### Selecting one of the crystals that contain selenium by its minimum direct gap

This section searches 9 crystals that contain selenium for a minimum direct gap of 0.564 eV, with a tolerance of 0.080 eV. The minimum direct gap is calculated for each candidate in turn, with PBEsol in SIESTA 5.4.2. All structures used here had previously been relaxed with LDA.

For each candidate, the mean atomic mass is already known:

```
candidate          mean atomic mass (u)
Zn5TeSe4 (R3m)                       77
Na2Cu2TeSe (P4mm)                    63
Na2Li2TeSe (P4mm)                    44
Pb2SeS (C2/m)                       131
Pb4Te3Se (R-3m)                     161
Cd6TeSe5 (Cm)                       100
ScInSe2 (I4/mcm)                     79
Zn3SeS2 (Imm2)                       57
Na2Ag2TeSe (P4mm)                    78
```

In earlier results for crystals that contain selenium, mean atomic mass and minimum direct gap have mostly moved in opposite directions, a higher mean atomic mass going with a smaller minimum direct gap. This helps decide which candidate to try.

First, Zn3SeS2 is calculated. Its minimum direct gap is 2.210 eV.

To bring the value down, a crystal with a higher mean atomic mass is chosen: Pb2SeS, at 131 u. It gives 0.177 eV.

The value falls short of the target. Next is Cd6TeSe5, which has a lower mean atomic mass (100 u), and it gives 0.541 eV.

Since the value is within the tolerance, this crystal is the answer, and no further crystals need to be checked.